Determination of the strain along [001] under uniaxial stress yielding a specified density for HfO2 (Pca2_1)

For HfO2 (Pca2_1), the strain along [001] under uniaxial stress that brings the density to 10.88 g/cm³ within 0.01 g/cm³ was sought through calculations with PBEsol in VASP. Calculations can be performed only at the following settings: -4.5, -3, -1.5 and 0 %.

The search was begun at 0 %, where 10.70 g/cm³ was obtained. Because stretching a crystal usually lowers its density, a value that is too low indicates on which side the next setting should lie. Accordingly, -3 % was tried, with a result of 10.89 g/cm³. This result is within the tolerance, so the search was concluded. By interpolation between the runs, a value of exactly 10.88 g/cm³ would be reached at about -2.84 %.